# Selecting among crystals of space group R3 by band gap

We look for a crystal with a band gap of 2.086 eV, within 0.200 eV, among 11 crystals of space group R3. Candidates are calculated one at a time with vdW-DF-cx, using SIESTA. The structures used here come from an earlier relaxation with LDA.

Each candidate's mean atomic mass is already available and is shown in the table below.

| candidate | mean atomic mass (u) |
|---|---|
| ScAl5N6 | 22.0 |
| Al5GaN6 | 24.1 |
| Fe3RuC4 | 39.6 |
| Fe3OsC4 | 50.7 |
| YAl5N6 | 25.7 |
| Al5InN6 | 27.8 |
| KLiTaNbO6 | 41.6 |
| Fe6RuOsC8 | 45.2 |
| LiTaNbAgO6 | 48.5 |
| Sc3GaO6 | 30.1 |
| NaLiTaNbO6 | 40.0 |

The selection is guided by a trend seen in earlier results for crystals of space group R3: a higher mean atomic mass mostly comes with a smaller band gap.

1. First, YAl5N6 is calculated, giving 3.415 eV.
2. That is too high. A candidate with a higher mean atomic mass is needed, so Sc3GaO6 (30.1 u) comes next and gives 4.419 eV.
3. Against expectation, Sc3GaO6 lies further from the target. The mean atomic mass alone does not decide the outcome, so the search goes on. Since the value is too high, the next choice is LiTaNbAgO6, with a higher mean atomic mass of 48.5 u. The result is 1.961 eV.

With this result, the search for a crystal near 2.086 eV is complete.